Our task is to find the share of Te replaced by S that brings the volume per atom of W3MoTe4Se4 (Pm) to 19.31 Å³, within 0.20 Å³. Each trial is a calculation with PBE+D3(BJ), run in VASP 6.6.1. Only a fixed set of settings can be run: 0, 25, 50, 75 and 100 %.

The search begins at 100 %, and this run gives 18.67 Å³. The opening run, at one extreme of the settings, fell short of the target. Because of this, only settings on one side are left. We try 50 % next and obtain 20.31 Å³. A linear estimate from the last two runs puts the target at about 80 %. The closest setting we can use is 75 %, and it gives 19.45 Å³. This meets the target of 19.31 Å³ within the tolerance. The search took three runs.